A search over the biaxial strain in the (001) plane for a desired minimum direct gap in Cs2TlBiBr6 (Fm-3m)

The question considered here is which biaxial strain in the (001) plane brings the minimum direct gap of Cs2TlBiBr6 (Fm-3m) to 1.79 eV, to within 0.01 eV. It is answered by calculations in VASP 6.6.1 with PBE. Runs were possible at -0.75, 0, +0.75 and +1.5 % only, and the discussion below is confined to these settings.

As a starting point, the calculation at 0 % gives 1.74 eV. This value is below the target, and a single run does not reveal in which direction the setting should change. A second calculation is therefore made at +0.75 %, giving 1.79 eV. As this value is within the tolerance of the target, the search is concluded, having required two runs in total.